Among 11 crystals of space group R3, we look for a shear modulus of 35.05 GPa within 2.00 GPa, computing each candidate with PET-MAD-S 1.6 in UPET. Before the search starts, we list the volume per atom of each candidate from earlier calculations.

```
candidate,volume per atom (Å³)
Ge7Te6Se,27.399
Si12GeC3,14.683
Ge3Sn3N8,13.186
LuGaIn2O6,12.049
GeSn6C5,17.805
Na2VBiO6,12.697
InB2P3,16.019
K3SI,43.119
Mg2VBO6,9.501
Ca4Si6BC,17.977
MgCdGe2O6,10.473
```

Among crystals of space group R3, a larger volume per atom has mostly gone together with a lower shear modulus in earlier results, and the search makes use of this.

For MgCdGe2O6, the first candidate, we obtain a shear modulus of 81.00 GPa. The result lies above the target. We move to a larger volume per atom and choose Ge7Te6Se (27.399 Å³), which yields 23.19 GPa. To raise the result, we pick Ca4Si6BC, whose volume per atom is smaller at 17.977 Å³. The calculation gives 35.82 GPa. This crystal is the one the search looks for, and the search ends after three runs.